Finding the biaxial strain in the (100) plane that gives HfSnO4 (Pmma) a chosen band gap

The goal here is to find the biaxial strain in the (100) plane at which HfSnO4 (Pmma) has a band gap of 3.803 eV, within 0.010 eV. We answer this with r2SCAN, using the unnamed code. The runs can only be made at the following settings: -4.5, -3, -1.5 and 0 %.

We start at -3 %. This gives 3.771 eV.
That is too low. To find out which way to move, a second run at -1.5 % is needed. It gives 3.673 eV.
The last step went the wrong way. So the next run is on the other side, at -4.5 %, and gives 3.833 eV.
Neither -4.5 % nor -3 % gives a result within the tolerance, although 3.803 eV lies between their results and no setting exists between them. Of the two, -4.5 % is closer, with 3.833 eV. If we draw a straight line between the two results, it meets the target at about -3.8 %.